This entry records the search for a crystal, among 11 crystals that contain tantalum, with a density of states near the Fermi level of 1.2 states/eV per atom, within 0.1 states/eV per atom. The density of states near the Fermi level is calculated with PBE in GPAW, one candidate at a time.

Earlier calculations provide the mean nearest-neighbour distance for every candidate, as given in the following table.

| candidate | structure | mean nearest-neighbour distance (Å) |
|---|---|---|
| HfTa | Cmmm | 2.96 |
| TaFeSe4 | Cmmm | 2.44 |
| TaAs | P-62m | 2.54 |
| TiTaNb2Si4 | Pmm2 | 2.60 |
| TaNbC2 | P4/mmm | 2.23 |
| TaCoRhRu | Pmmm | 2.69 |
| TaMn2Al | Heusler | 2.60 |
| TaCoRu2 | P4/mmm | 2.70 |
| Ta2NbMoC4 | Cm | 2.20 |
| TaWGe | P3m1 | 2.68 |
| TiTaC2 | R3m | 2.06 |

For crystals that contain tantalum, previous results show a tendency for the density of states near the Fermi level to be higher where the mean nearest-neighbour distance is larger. This is used to guide the search. TaMn2Al is taken as the starting candidate, and its density of states near the Fermi level is found to be 0.8 states/eV per atom. With the value too low, HfTa is chosen next for its larger mean nearest-neighbour distance of 2.96 Å. The calculation returns 1.7 states/eV per atom. Linear estimation from the two latest results points to a mean nearest-neighbour distance near 2.76 Å. The remaining candidate closest to this is TaCoRu2 (2.70 Å), for which the result is 1.2 states/eV per atom. This crystal therefore meets the target of 1.2 states/eV per atom within the tolerance and is the one sought.